We looked for a crystal among 13 crystals that contain boron whose minimum direct gap is 3.684 eV, within 0.100 eV, calculating one candidate at a time using PBE in VASP.

Earlier calculations give the following values of formation energy for the candidates.

| candidate | formation energy (eV/atom) |
|---|---|
| RbBF4 (P4/mbm) | −2.39 |
| MgB2C2 (P-3m1) | −0.01 |
| Mg3B2S6 (Pnnm) | −0.93 |
| Al5BN6 (R3) | −1.25 |
| BP (wurtzite) | −0.41 |
| Ga2B3PN4 (Imm2) | −0.36 |
| SnPbB12 (P4/mmm) | 0.14 |
| Y4Sc2InBN8 (Pm) | −1.29 |
| Al2B2PN3 (Amm2) | −0.43 |
| B4SbAsP2 (R3m) | −0.01 |
| KNa7B4O10 (P1) | −2.08 |
| MgTiB2O6 (R-3) | −2.69 |
| Al3BN4 (P-43m) | −1.13 |

Within crystals that contain boron, the formation energy and the minimum direct gap have mostly moved in opposite directions in earlier results: a higher formation energy, a smaller minimum direct gap. That helps decide where to look. A first calculation for BP yields a minimum direct gap of 2.735 eV. That is too low, so a crystal with a lower formation energy comes next: Mg3B2S6, with a formation energy of −0.93 eV/atom. It gives 1.978 eV. With Mg3B2S6 the value went the wrong way, contrary to the rule of thumb. Clearly the formation energy does not decide everything, and the search goes on. Since the value is too low, the next candidate should have a lower formation energy. That is KNa7B4O10, at −2.08 eV/atom, and it yields 3.682 eV. This crystal is the one we were looking for, so the search stops here.